Problem: 14 mercury-doped crystals are candidates for a maximum gap near the Fermi level of 1.67 eV, within 0.08 eV. We calculate them one by one with PBE in the unnamed code.

Below, distance to the site's neighbours for each candidate, taken from earlier calculations.

\begin{tabular}{lrrr}
\hline
candidate & crystal structure & defect & mean distance to neighbours (Å) \\
\hline
Y3ZnTlP4 & P-43m & Hg-doped, cell of 36 atoms & 3.00 \\
Al2Os & I4/mmm & Hg-doped, −1.6\% biaxial strain in the (001) plane, cell of 48 atoms & 2.86 \\
ScAl2In3N6 & P31m & Hg-doped, cell of 36 atoms & 2.27 \\
AlGa2N3 & P6\_3mc & Hg-doped, cell of 36 atoms & 2.23 \\
ScGaO3 & Cm & Hg-doped, cell of 30 atoms & 2.36 \\
AlGaCu2O4 & P-3m1 & Hg-doped, cell of 32 atoms & 2.18 \\
Li2ZrTeO6 & R3 & Hg-doped, cell of 40 atoms & 2.18 \\
InBO3 & R-3c & Hg-doped, cell of 40 atoms & 2.03 \\
In2SiGeO7 & Cm & Hg-doped, cell of 44 atoms & 2.37 \\
AuPS4 & I-4 & Hg-doped, cell of 24 atoms & 2.59 \\
AlB2P3 & Cmc2\_1 & Hg-doped, cell of 72 atoms & 2.47 \\
Al2GaN3 & Cm & Hg-doped, cell of 36 atoms & 2.22 \\
CdS & I-4m2 & Hg-doped, +2\% biaxial strain in the (001) plane, cell of 32 atoms & 2.60 \\
ZnF2 & rutile & Hg-doped, cell of 48 atoms & 2.29 \\
\hline
\end{tabular}

Guide: in earlier results for mercury-doped crystals, the maximum gap near the Fermi level is mostly smaller where the distance to the site's neighbours is larger.

1. First, Hg-doped AlGaCu2O4. Its maximum gap near the Fermi level comes out as 0.47 eV.
2. Since the value is too low, Hg-doped InBO3 follows, its distance to the site's neighbours being smaller at 2.03 Å. It yields 1.62 eV.

This is the one looked for. It agrees with 1.67 eV within the tolerance.